The question addressed here is what pressure gives Mg2IBr3 (P3m1) a band gap of 4.047 eV, within 0.006 eV. It is answered by a sequence of HSE06@PBE calculations in GPAW. Relaxation of the crystal structures had been carried out beforehand with PBE+D3(BJ). Calculations are available only at the following settings: 0, 1, 2 and 3 GPa.

The first run, at 3 GPa, gives 4.088 eV.

At the extreme setting used first, the value was too high. This leaves only the settings on one side to be tried. The run at 1 GPa gives 4.006 eV.

A linear estimate based on the last two results places the target near 2.0 GPa. The closest setting that can be used is 2 GPa, and it yields 4.046 eV.

The deviation from the target is within the tolerance, and the search stops here.